**Matching a target minimum direct gap within crystals that contain magnesium**

Which of 11 crystals that contain magnesium has a minimum direct gap of 2.931 eV, within 0.100 eV? You calculate the minimum direct gap for one candidate at a time with r2SCAN+SOC in VASP 6.6.1. A separate r2SCAN relaxation fixed the crystal structures before this step.

The table below lists the mean atomic mass of every candidate, which is already known.

| candidate | structure | mean atomic mass (u) |
|---|---|---|
| MgS | P4_2/mnm | 28.2 |
| MgMoN2 | P6_3/mmc | 37.1 |
| MgO | NiAs type | 20.2 |
| Mg3Hg2Te5 | I-4m2 | 111.2 |
| MgSe | P4_2/mnm | 51.6 |
| MgO | CsCl type | 20.2 |
| MgHfN2 | P3m1 | 57.7 |
| MgO | P4_2/mnm | 20.2 |
| MgS | NiAs type | 28.2 |
| MgTe | P4_2/mnm | 76.0 |
| MgWN2 | P6_3/mmc | 59.0 |

The choice follows a trend from earlier results for crystals that contain magnesium. Where the mean atomic mass is higher, the minimum direct gap is mostly smaller. For MgO (NiAs type), the first candidate, you obtain 5.367 eV. Since the value exceeds the target, MgTe comes next, with a higher mean atomic mass of 76.0 u. It gives 2.880 eV. That matches the target of 2.931 eV, and the search ends after two runs.